### Steering La2ScAlO6 (I4/m) towards a target volume per atom through the biaxial strain in the (100) plane

The question is simple: for which biaxial strain in the (100) plane does the volume per atom of La2ScAlO6 (I4/m) come to 12.001 Å³, within a margin of 0.010 Å³? Calculations with PBEsol in VASP 6.6.1 supply the answer. The choice is limited, as the calculations can be carried out only at 0, +0.5, +1 and +1.5 %.

A first calculation at 0 % comes out at 11.850 Å³. Because stretching a crystal usually gives it more volume, a value that is too low points towards +0.5 %. Running that setting yields 11.924 Å³. On a straight line through the last two points, the target falls at about +1.02 %. The closest setting we can use is +1 %, and it yields 11.998 Å³. This falls within the tolerance of the target, and the search ends after three runs.